Finding the share of Hf replaced by Ti that gives Hf8C5 (R-3m) a chosen density

At which share of Hf replaced by Ti does Hf8C5 (R-3m) reach a density of 12.8 g/cm³, within 0.3 g/cm³? We answer this with PBEsol calculations in Quantum ESPRESSO. Any run has to use one of 0, 12.5, 50, 75 and 100 %.

First, at 50 %: 9.2 g/cm³. The value is below the target. With only one point, the direction is unclear, so we try 0 % and get 12.7 g/cm³. Since this falls within the tolerance, no further run is needed.